Finding the biaxial strain in the (001) plane that sets the mean nearest-neighbour distance of CeFeSi (P4/nmm)

We look for the biaxial strain in the (001) plane at which CeFeSi (P4/nmm) has a mean nearest-neighbour distance of 2.5379 Å. A deviation of up to 0.0010 Å is accepted. Each run is a PET-OMat-S calculation with UPET 0.3.1. The list of possible settings is fixed: 0, +0.75, +1.5 and +2.25 %. Runs at other settings are not possible.

At 0 %, the first calculation gives 2.5269 Å. The search stands at a value that is too low. It is known that stretching a crystal usually moves its atoms apart. Following that, the next setting is +0.75 %. It gives 2.5333 Å. Drawing a straight line through the last two results gives about +1.29 %. The next run is at +1.5 %, the nearest option. The result is 2.5407 Å. +0.75 % and +1.5 % are neighbours among the available settings. Their results bracket the target of 2.5379 Å. Neither result is close enough. The better of the two is +1.5 %, which gives 2.5407 Å. On a straight line between them, the target would sit at about +1.22 %.